For Co3NiSi8 (Cmmm), the mean nearest-neighbour distance should be 2.2952 Å, within 0.0004 Å. Which strain along [010] under uniaxial stress gives this? r2SCAN calculations in the unnamed plane-wave code are used to find out. Runs are possible only at -2, -1, 0, +1 and +2 %.

We begin at 0 % and get 2.2944 Å. So far the value is too low. Since stretching a crystal usually moves its atoms apart, we move to +1 %. The result is 2.2966 Å. The results for 0 % and +1 % bracket 2.2952 Å. Both miss the tolerance. We report 0 % as the closest, with 2.2944 Å. A straight line through the two results gives about +0.4 % for the target.